## Locating the biaxial strain in the (0001) plane at which NaMg14V (P-6m2) reaches a target mean nearest-neighbour distance

NaMg14V (P-6m2): the biaxial strain in the (0001) plane is sought at which the mean nearest-neighbour distance equals 3.0727 Å within 0.0005 Å. Runs use PBEsol in VASP 6.6.1. The available settings are limited to -0.8, 0, +0.8 and +1.6 %.

At 0 % the result is 3.0778 Å. The last result was too high. Given that stretching a crystal usually moves its atoms apart, −0.8 % is chosen next. It yields 3.0727 Å. This meets the target of 3.0727 Å within tolerance, so no further runs are needed.